**Locating a target density within a set of crystals that contain phosphorus**

To find a crystal among 13 crystals that contain phosphorus with a density of 4.94 g/cm³ (within 0.20 g/cm³), candidates were calculated one after another at the MS0 level using VASP.

The previously known mean atomic masses of the candidates are collected in the following table.

```
candidate  structure  mean atomic mass (u)
Al3AsP2         Imm2                    36
Ga2BP3        Cmc2_1                    41
Ta6As5P        P-62m                   124
Nb6As5P        P-62m                    80
ZrPbPI           R3m                   114
Ga3SbAsP        Imm2                    73
InB2SbP2        P3m1                    53
P2SeO2        I4/mmm                    35
MoP          WC type                    63
BaZrPI           R3m                    97
SiSnPb2P4        I-4                    86
Mo6As5P        P-62m                    82
Ga3AsP2         Imm2                    58
```

Earlier results for crystals that contain phosphorus show that those with a higher mean atomic mass mostly have a higher density. This guides the choice among the candidates. We began with Mo6As5P, whose density comes out as 8.71 g/cm³. With the result above the target, we turned to Ga2BP3, whose mean atomic mass of 41 u is lower, and found 3.98 g/cm³. A linear estimate from the last two results places the target near a mean atomic mass of 49 u. The closest remaining candidate is InB2SbP2, with 53 u. It gives 4.85 g/cm³. This crystal is therefore the one that was looked for, and the search ends after three runs.